At which biaxial strain in the (001) plane does the band gap of Ge2SiN4 (P2_1/m) reach 3.43 eV, within 0.01 eV? Calculations with r2SCAN in GPAW are used to find out. For this, the options are 0, +0.5, +1 and +1.5 %, with nothing outside that list.

First up is +1 %, giving 3.35 eV.

Since the result is below the target and one run cannot show the way, the next run is at +0.5 %. It comes out at 3.43 eV. This result is within tolerance, and the search is done.